## Locating the pressure at which N (Pa-3) attains a given density

Calculations with rev-vdW-DF2 in CP2K 2026.2 are used to locate the pressure at which the density of N (Pa-3) reaches 1.08 g/cm³ to within 0.03 g/cm³. Runs are limited to 0, 1.5, 3 and 4.5 GPa, and no intermediate settings are available.

A first calculation is made at 3 GPa and gives 1.50 g/cm³. Physically, pressure raises the density. As the value so far is too high, the next run was made with 0 GPa, which yields 1.09 g/cm³. With this, the target of 1.08 g/cm³ is met within the tolerance, and the search stops here.